Aim: among 10 crystals with the antifluorite structure, find one with a maximum zone-centre phonon frequency without LO shift of 234.28 cm⁻¹, within 4.00 cm⁻¹. Candidates are calculated one by one with r2SCAN in VASP. Known volume per atom per candidate, taken from previous calculations:

| candidate | volume per atom (Å³) |
|---|---|
| Cd2Pb | 28.994 |
| Na2S | 22.765 |
| Mg2Bi | 29.460 |
| Ga2Pd | 17.296 |
| In2Si | 25.190 |
| Pt2P | 15.605 |
| In2Pt | 21.954 |
| Al2Pd | 17.116 |
| Rb2S | 39.150 |
| In2Pd | 21.879 |

Earlier results for crystals with the antifluorite structure show that a larger volume per atom mostly goes with a lower maximum zone-centre phonon frequency without LO shift. This guides the choice of the next candidate.

First run on In2Pd: 150.56 cm⁻¹.

A smaller volume per atom should raise the result. Candidate Pt2P (15.605 Å³) gives 232.36 cm⁻¹.

That matches the target within tolerance. The search ends with this crystal.